This search goes through 12 crystals that contain sulfur, calculating the shear modulus of each in turn with SevenNet-l3i5+D3(BJ) in SevenNet 0.13.0, until one reaches 16.1 GPa within 0.5 GPa. Listed below is the volume per atom for each candidate, taken from earlier calculations.

| candidate | volume per atom (Å³) |
|---|---|
| HfSnSe3S (P3m1) | 24.5 |
| Al3In3Se4S2 (Cm) | 26.0 |
| TiSnSe2S2 (P3m1) | 22.2 |
| Sn4Se5S3 (Cm) | 24.9 |
| Pt2SnS6 (P-31m) | 19.7 |
| Ca4Al6SO12 (I-43m) | 16.0 |
| BiSb2AsTe4S2 (Cm) | 29.0 |
| ZrSn3S8 (C2/m) | 22.2 |
| Sb6Te6Se2S (Cm) | 28.9 |
| Ga4TeSe2S (P3m1) | 25.4 |
| Cd3Hg3Se5S (P3m1) | 28.6 |
| Zn5TeSe2S2 (I-4m2) | 22.4 |

Earlier results for crystals that contain sulfur show that those with a larger volume per atom mostly have a lower shear modulus. This guides the choice.

1. Starting with Al3In3Se4S2 gives 10.9 GPa.
2. With the value too low, Zn5TeSe2S2 is tried next for its smaller volume per atom of 22.4 Å³. Result: 22.2 GPa.
3. Drawing a straight line through the last two points suggests a volume per atom of roughly 24.3 Å³, so HfSnSe3S (24.5 Å³) is next. It gives 18.9 GPa.
4. From the last two results, a straight line points to a volume per atom near 26.3 Å³. Running Ga4TeSe2S, at 25.4 Å³, gives 10.9 GPa.
5. Linear estimate: a volume per atom near 24.8 Å³. The closest remaining candidate is Sn4Se5S3 at 24.9 Å³, which yields 16.3 GPa.

That matches the target of 16.1 GPa, so this is the crystal the search was looking for. Total: five runs.